Among 11 crystals that contain iron, we look for one with a mean nearest-neighbour distance of 2.065 Å, within 0.020 Å. Each candidate is calculated in turn with PBE in GPAW.

The candidates and their known mean atomic masses are as follows.

```
candidate,structure,mean atomic mass (u)
MnFePdPt,Pmmm,103.07
HfTaFe4,P6_3mc,97.14
VFe,CsCl type,53.39
FePd,R-3m,81.13
Fe3PO7,R3m,28.23
MnFe2Ni8Pd,P4mm,61.88
Fe4Si3Ge,R3,47.53
MnFe3,P2/m,55.62
HfFe6Ge6,P6/mmm,73.03
La3Al2FeO9,P-3m1,44.70
LaFeO3,cubic perovskite,48.55
```

Among crystals that contain iron, a higher mean atomic mass has mostly gone with a larger mean nearest-neighbour distance in earlier results, and the search uses this.

Starting with LaFeO3, we obtain a mean nearest-neighbour distance of 2.103 Å. The result is above the target. We turn to Fe4Si3Ge, whose mean atomic mass is lower at 47.53 u, and obtain 2.309 Å. The calculation for Fe4Si3Ge moved away from the target. The mean atomic mass is therefore not the only guide, but the search goes on. To lower the result, we choose Fe3PO7, whose mean atomic mass of 28.23 u is lower. The calculation gives 1.764 Å. The last two results, joined by a straight line, reach the target at a mean atomic mass of about 38.89 u. Next comes La3Al2FeO9, the closest left at 44.70 u, which gives 2.071 Å. That settles the search: this crystal is the one wanted.